## Determination of the biaxial strain in the (001) plane at which Y2O3 (Ia-3) reaches a target volume per atom

The question is at which biaxial strain in the (001) plane the volume per atom of Y2O3 (Ia-3) equals 14.982 Å³, to within 0.010 Å³. It is answered by PBE calculations carried out in Quantum ESPRESSO. Runs are available only at the following settings: -1.5, -1, -0.5 and 0 %.

First run: setting -0.5 %, result 15.059 Å³. As stretching a crystal usually gives it more volume, a value that is too high indicates on which side to continue. The next run uses -1.5 % and yields 14.899 Å³. From a linear estimate the target lies at about -0.98 %. At -1 %, the nearest available setting, the value is 14.981 Å³. This value lies within the tolerance around the target of 14.982 Å³, so the search stops here.